To find out at which biaxial strain in the (001) plane the mean nearest-neighbour distance of Pt4SiGe3 (Pm) equals 2.474 Å to within 0.001 Å, a series of PBEsol calculations was run in VASP. Only the settings 0, +1, +2 and +3 % were available for the runs.

Starting at 0 %, the calculation returns 2.465 Å. Physics gives a clear hint here: stretching a crystal usually moves its atoms apart. With the value too low, the next setting to try was +2 %, and it produced 2.472 Å. The last two runs give a straight line that meets the target at roughly +2.6 %, and the run at the closest available setting, +3 %, gives 2.474 Å. Since this result lies within the tolerance, the search was complete after three runs.